Our target is a maximum atomic spin moment of 2.04 μB, within 0.20 μB, among 12 crystals that contain thallium. The maximum atomic spin moment is calculated one crystal at a time with PBE in VASP 6.6.1. For reference, these are the mean nearest-neighbour distances of the candidates from earlier calculations.

| candidate | mean nearest-neighbour distance (Å) |
|---|---|
| GdTlHg (P6_3/mmc) | 3.091 |
| EuTlSeS (R3m) | 2.973 |
| TlFe3S3 (P6_3/m) | 2.427 |
| Sc3V3Tl2C2 (P-4m2) | 2.308 |
| MnTl2CoI6 (P-3m1) | 2.958 |
| K2TlRuF6 (Fm-3m) | 2.326 |
| LiTi4TlO8 (F-43m) | 2.067 |
| MnTl2CoCl6 (P-3m1) | 2.645 |
| PrTl3 (Cu3Au type) | 3.435 |
| Nd3Tl (Cu3Au type) | 3.528 |
| TlFeO3 (R-3c) | 2.033 |
| NaEuTl2 (P4/mmm) | 3.333 |

We can use a trend from earlier results. For crystals that contain thallium, the maximum atomic spin moment is mostly larger where the mean nearest-neighbour distance is larger.

The first candidate is MnTl2CoCl6, and its maximum atomic spin moment comes out as 4.35 μB. The value is too high. Going to a smaller mean nearest-neighbour distance, the next candidate is LiTi4TlO8 at 2.067 Å, giving 0.19 μB. A linear estimate from the last two results points to a mean nearest-neighbour distance of roughly 2.324 Å. The closest remaining candidate is K2TlRuF6, at 2.326 Å, which gives 0.84 μB. That is too low, so next we take a crystal with a larger mean nearest-neighbour distance: TlFe3S3, whose mean nearest-neighbour distance is 2.427 Å. It gives 1.97 μB. This is the crystal we were looking for, found after four runs.